Here I determine the pressure at which TaReTeSe3 (P3m1) reaches a mean nearest-neighbour distance of 2.5816 Å, within 0.0010 Å, by calculation with PBE+D3(BJ) in VASP 6.6.1. I can only carry out calculations at 0, 1.5, 3 and 6 GPa and at no other setting.

My first calculation is at 0 GPa, and the result is 2.5869 Å. With the value too high, I use the fact that pressure usually brings the atoms closer together and pick 3 GPa next. This gives 2.5755 Å. The straight line through the last two runs crosses the target at about 1.4 GPa. I therefore calculate at 1.5 GPa, the nearest setting, which yields 2.5813 Å. With this I have met the target of 2.5816 Å after three runs.